To find the pressure at which the volume per atom of ZnCdSi (P-6m2) comes to 19.42 Å³ within 0.10 Å³, we ran PBE calculations in GPAW 26.7.0. Runs were only possible at 0, 4, 8 and 12 GPa.

We started at 8 GPa, which gave 17.33 Å³. Because pressure lowers the volume per atom and the last result was too low, the next setting followed directly: 4 GPa. Its run gave 18.19 Å³. A linear estimate from the last two runs gave about −1.7 GPa. At 0 GPa, the nearest available setting, the result was 19.43 Å³. With that, the target was met and the search was closed.